We look for a crystal among 13 crystals that contain oxygen whose density of states near the Fermi level is 0.49 states/eV per atom, to within 0.03 states/eV per atom. Each candidate is calculated separately with PBE, using Elk 10.4.9. Structural relaxation was done beforehand, with PBEsol. The following table gives the known mean atomic mass of the candidates.

```
candidate                  mean atomic mass (u)
NiO (zinc blende)                            37
GaCuSO (P3m1)                                45
WO2 (P4_2/mnm)                               72
VO2 (fluorite)                               28
CuO (wurtzite)                               40
LaVO3 (cubic perovskite)                     48
Sn2O (CdI2 type)                             84
CaNbO3 (cubic perovskite)                    36
NaLiO2 (P4/mmm)                              15
HfNbO4 (P-4m2)                               56
Mn2CoO3 (P-3m1)                              36
GaCuTeO (P3m1)                               69
TiTaPb2O6 (P4/mmm)                           74
```

To guide the choice, we rely on a trend seen in earlier results for crystals that contain oxygen: where the mean atomic mass is higher, the density of states near the Fermi level is mostly lower.

The first calculation, for WO2, gives 0.25 states/eV per atom. The result is below the target. We therefore choose a candidate with a lower mean atomic mass, namely HfNbO4 (56 u), and obtain 0.65 states/eV per atom. A straight line through the last two results puts the target at a mean atomic mass of about 62 u. Of the remaining candidates, GaCuTeO (69 u) comes nearest. It gives 0.49 states/eV per atom. That meets the target of 0.49 states/eV per atom, so the search stops with this crystal.